# Choice of the strain along [1-100] under uniaxial stress for a given uniaxial stress of Al4TeSeS2 (P3m1)

Calculations with PBE+D3(BJ) in GPAW 26.7.0 are used to find at which strain along [1-100] under uniaxial stress the uniaxial stress of Al4TeSeS2 (P3m1) comes to 1.3 GPa, within 0.1 GPa. Runs are possible only at -1.5, -0.75, +0.75 and +1.5 %.

A first calculation at -0.75 % yields -0.7 GPa. The last result is too low, and more stretching needs more tensile stress. The next setting is +0.75 %. It yields 0.6 GPa. A straight line through the last two runs reaches the target at about +1.56 %. The nearest available setting is +1.5 %. It gives 1.3 GPa. This lies within the tolerance. The search stops here, after three runs.

The table below lists all runs in the order they were made.

| strain (%) | uniaxial stress (GPa) |
|---|---|
| -0.75 | -0.7 |
| 0.75 | 0.6 |
| 1.5 | 1.3 |